Among 12 crystals of four elements, we look for a maximum zone-centre phonon frequency without LO shift of 1054.68 cm⁻¹ within 100.00 cm⁻¹, calculating one candidate after another with rVV10 in the unnamed plane-wave code. Below is the volume per atom of each candidate, as obtained in earlier calculations.

\begin{tabular}{lrr}
\hline
candidate & structure & volume per atom (Å³) \\
\hline
Zr4Te3Se3S2 & P3m1 & 27.24 \\
Ba2TaBiO6 & Pmm2 & 18.07 \\
SnBiSbTe4 & R3m & 34.77 \\
ScPbPCl2 & P-6m2 & 34.22 \\
MnFePBr & Pmm2 & 18.60 \\
TaW3Se2S6 & P3m1 & 19.62 \\
PdPtS4O10 & P-1 & 14.72 \\
AlGaSbAs & P3m1 & 27.35 \\
Pt2TeSeS2 & P3m1 & 21.81 \\
H7C14BrN2 & P-1 & 10.79 \\
SnH9C3I & P2\_1/m & 13.20 \\
ScPbSbBr2 & P-6m2 & 42.83 \\
\hline
\end{tabular}

Among crystals of four elements, a larger volume per atom has mostly gone with a lower maximum zone-centre phonon frequency without LO shift in earlier results, and the search uses this as a guide.

The first result, for TaW3Se2S6, is 402.39 cm⁻¹.

To raise the value, the next candidate has a smaller volume per atom. This is SnH9C3I at 13.20 Å³, giving 3075.29 cm⁻¹.

Linear estimate from the last two results: a volume per atom of about 18.05 Å³. The nearest remaining candidate, Ba2TaBiO6 at 18.07 Å³, gives 749.13 cm⁻¹.

Too low. The next choice is PdPtS4O10, whose volume per atom of 14.72 Å³ is smaller, and its result is 988.92 cm⁻¹.

With this, the crystal that was looked for is found.